Using VASP at the PBEsol level, we search for the share of Ag replaced by K at which AgCl (rock salt) attains a longitudinal speed of sound of 3.70 km/s, to within 0.03 km/s. The settings considered here are limited to 0, 25, 50, 75 and 100 %.

The first calculation, at 0 %, gives 3.39 km/s. The starting setting lay at the end of the available range and produced a value that was too low. Only settings on one side are thus admissible, and 50 %, tested next, gives 3.58 km/s. A straight line through the last two runs reaches the target at approximately 82 %. The nearest available setting, 75 %, gives 3.72 km/s. As this matches 3.70 km/s within the tolerance, the procedure is complete after three runs.